We look for the biaxial strain in the (110) plane that gives Ga2InP3 (I-4m2) a band gap of 1.290 eV, within 0.010 eV, using PBE+D3 calculations in SIESTA 5.4.2. Before these calculations, the structures had been relaxed with another method, PBEsol. The settings that can be run are 0, +0.75, +1.5 and +2.25 %, and nothing in between.

The first run, at 0 %, gives 1.387 eV.

Since the starting setting was an extreme one and its result came out too high, the search can only move in one direction. Trying +1.5 % gives 1.200 eV.

Taking a straight line through the last two points, the target falls at about +0.78 %. Running at the nearest setting, +0.75 %, gives 1.296 eV.

With this, the result is within the tolerance and we stop after three runs.